# Screening crystals that contain aluminium for a wanted volume per atom

The question is which of 15 crystals that contain aluminium has a volume per atom of 7.73 Å³, within 0.60 Å³. The volume per atom is calculated for one candidate at a time with PET-OMAD-S in UPET. Each candidate's mean atomic mass is known beforehand and shown below.

```
candidate           mean atomic mass (u)
CaAl2Te4 (P-42m)                   86.35
YAlBN3 (P3m1)                      28.12
AlGa2P3 (P3m1)                     43.23
Al5Ag (Pmmm)                       40.46
AlInSbP (Pmm2)                     73.63
AlGaSbP (R3m)                      62.36
Al2In2SbAs3 (Fmm2)                 78.77
Al2CuAu (P-3m1)                    78.62
Y2ScAlGaN5 (Cm)                    38.95
Hf2AlGa (Cmmm)                    113.42
Al2In3BN6 (Cm)                     41.11
Nb3Al3N8 (R-3m)                    33.69
Al4AsN3 (Amm2)                     28.11
Al2Ga3As4P (Cm)                    59.38
Al2B3N5 (R3m)                      15.64
```

In crystals that contain aluminium, the mean atomic mass and volume per atom have tended to move together in earlier results: a higher mean atomic mass mostly means a larger volume per atom. That guides the search.

Starting with Al5Ag, the calculated volume per atom is 16.23 Å³.

Since the result is too high, I moved to a crystal with a lower mean atomic mass, namely Al2B3N5 (15.64 u), which gives 7.67 Å³.

With this result the crystal counts as a match for 7.73 Å³, and no further candidates need to be checked.